### Finding the strain along [11-20] under uniaxial stress that gives HfS2 (CdI2 type) a chosen maximum zone-centre phonon frequency without LO shift

For HfS2 (CdI2 type), we look for the strain along [11-20] under uniaxial stress that gives a maximum zone-centre phonon frequency without LO shift of 332.8 cm⁻¹, to within 0.5 cm⁻¹. Each run is a PET-OMat-S+D3(BJ) calculation in UPET. We can carry out runs at -1, 0, +1 and +2 % and at no other settings.

At 0 %, the starting point, the result is 334.3 cm⁻¹.
We are above the target, and one run cannot show the way. A second run, at +2 %, gives 330.6 cm⁻¹.
The last two points, joined by a straight line, reach the target at about +0.8 %. At +1 %, the nearest setting, the result is 332.6 cm⁻¹.
This is within the tolerance, and the search ends here after three runs.

Here are all the runs from this section, arranged in the order in which they were performed.

```
strain (%),"max. phonon at Γ, no LO shift (cm⁻¹)"
0,334.3
2,330.6
1,332.6
```